We searched among 11 crystals with the cubic perovskite structure for one with an elastic constant C11 of 117.86 GPa, within 10.00 GPa, calculating the elastic constant C11 with PBEsol in VASP 6.6.1 for one candidate at a time. The following table gives, for each candidate, the mean nearest-neighbour distance known from earlier calculations.

\begin{tabular}{lr}
\hline
candidate & mean nearest-neighbour distance (Å) \\
\hline
SrFeO3 & 2.055 \\
CsSnI3 & 3.334 \\
RbPbBr3 & 3.173 \\
CsSnF3 & 2.550 \\
LuGaO3 & 2.044 \\
LaCuO3 & 2.069 \\
KPbCl3 & 3.028 \\
TlPbBr3 & 3.153 \\
KCaF3 & 2.389 \\
BaSnO3 & 2.233 \\
SrMoO3 & 2.141 \\
\hline
\end{tabular}

The choice of candidates was guided by earlier results for crystals with the cubic perovskite structure, in which a larger mean nearest-neighbour distance mostly goes together with a lower elastic constant C11.

We began with LaCuO3, for which the calculation yields 341.64 GPa. The value exceeds the target, and we therefore selected KPbCl3, whose mean nearest-neighbour distance of 3.028 Å is larger. Its calculation gives 59.90 GPa. As the value lies below the target, the search continued with CsSnF3, which has a smaller mean nearest-neighbour distance of 2.550 Å and gives 90.69 GPa. A straight line through the last two results puts the target at a mean nearest-neighbour distance of about 2.128 Å. Of the candidates left, SrMoO3 comes nearest, with 2.141 Å. It gives 366.97 GPa. Going by a linear estimate through the last two results, the target lies at a mean nearest-neighbour distance near 2.510 Å. Among the remaining crystals, KCaF3 is closest with 2.389 Å, and it gives 121.19 GPa. The crystal thus meets the target of 117.86 GPa within the tolerance and is the one the search was aimed at.